## Screening of crystals of space group Fm-3m for a target band gap

Sought: which of 13 crystals of space group Fm-3m has a band gap of 7.218 eV, within 0.300 eV. The band gap is calculated with r2SCAN+D3(BJ) in GPAW, one candidate at a time. Values of mean nearest-neighbour distance from earlier calculations are given for each candidate in the table below.

| candidate | mean nearest-neighbour distance (Å) |
|---|---|
| Li3Bi | 2.87 |
| Li3As | 2.62 |
| Na3As | 3.03 |
| Rb2LiInCl6 | 2.72 |
| Li3Pb | 2.85 |
| Li3P | 2.54 |
| K2NaAsCl6 | 2.71 |
| Cs2SiF6 | 2.03 |
| Cs3Bi | 4.02 |
| K3Bi | 3.68 |
| Li3In | 2.84 |
| Li3Ge | 2.66 |
| Cs2GeF6 | 2.12 |

The choice was guided by earlier results for crystals of space group Fm-3m: where the mean nearest-neighbour distance is larger, the band gap is mostly smaller.

A first calculation, for Rb2LiInCl6, gives 3.644 eV.

Too low. Next comes Cs2SiF6, whose mean nearest-neighbour distance is smaller (2.03 Å). Result: 8.223 eV.

A straight line through the last two results puts the target at a mean nearest-neighbour distance of about 2.18 Å. Of those left, Cs2GeF6 comes nearest (2.12 Å) and gives 7.301 eV.

With this, a crystal matching the target of 7.218 eV is identified. The search ends here.